I wanted to find the share of Mo replaced by Cr at which the transverse speed of sound of FeCoMo4B4 (P4/m) reaches 4.38 km/s, within 0.03 km/s, using SevenNet-l3i5 calculations in SevenNet 0.13.0. I can only run calculations at the following settings: 25, 50, 75 and 100 %.

I began with a run at 25 %, which gave 3.70 km/s. I started at the end of the available range and got a value that was too low. That leaves only the settings on one side, and I continued with 50 %, which gave 3.91 km/s. I continued in the same direction to 75 %, since the previous step had not gone far enough. It gave 4.18 km/s. The linear estimate from the two latest runs is 94 %. Taking the nearest setting, 100 %, I obtained 4.39 km/s. The result lies within the tolerance of the target, so no further runs are needed.